For MoTe2 (P6_3/mmc), the volume per atom is to be brought to 23.04 Å³, within 0.10 Å³, by choosing the pressure. Calculations with PBEsol in the unnamed plane-wave code at different settings settle the question. Here the available settings are -2, -1, 0, 0.3, 3, 5 and 7.5 GPa, and results exist for no others.

A first calculation at 0 GPa yields 22.69 Å³. The result up to now is too low. It is known that pressure lowers the volume per atom, so the setting should be changed in that sense, and we therefore try -2 GPa, obtaining 23.55 Å³. A straight line through the last two runs reaches the target at about -0.81 GPa. The nearest available setting is -1 GPa, which gives 23.08 Å³. This is within the tolerance, so the search ends here after three runs.

For reference, all of these runs are collected in the following table in the order they were made.

```
pressure (GPa)  volume per atom (Å³)
0                              22.69
-2                             23.55
-1                             23.08
```